Which of 9 films with (11-20) faces has an ionisation energy of 5.464 eV, within 0.100 eV? We calculate the ionisation energy one candidate at a time with PBE in GPAW. The underlying crystal structures were obtained by relaxation with PBEsol.

Each candidate's band gap, taken from earlier calculations, is listed in the table.

| candidate | crystal structure | film | band gap (eV) |
|---|---|---|---|
| Hg2TeS(11-20) | P3m1 | 6.6 Å | 1.20 |
| Cd2TeSe(11-20) | P3m1 | 6.7 Å | 1.74 |
| RbTiPBr2(11-20) | P-6m2 | 4.2 Å | 0.58 |
| BeO(11-20) | wurtzite | 8.1 Å | 6.72 |
| MgZn3O4(11-20) | P3m1 | 6.5 Å | 1.81 |
| Si2GeC(11-20) | R3m | 3.5 Å | 0.87 |
| BaPbS2(11-20) | R-3m | 4.3 Å | 2.57 |
| KMgAs(11-20) | P6_3mc | 8.9 Å | 0.57 |
| MgZnSe2(11-20) | P3m1 | 4.1 Å | 2.93 |

Earlier results for films with (11-20) faces show that a larger band gap mostly goes with a higher ionisation energy, which guides the choice.

1. For KMgAs(11-20), the first candidate, the ionisation energy is 2.496 eV.
2. To raise the result, the next candidate has a larger band gap: MgZnSe2(11-20) at 2.93 eV, yielding 6.208 eV.
3. Joining the last two results by a straight line gives a band gap of about 2.46 eV for the target. BaPbS2(11-20), with 2.57 eV, is nearest and gives 4.183 eV.

The search ends without a match. The results so far and the guiding rule place the wanted band gap between 2.57 eV and 2.93 eV, but no untried candidate falls in this interval. The closest result is that of MgZnSe2(11-20), at 6.208 eV.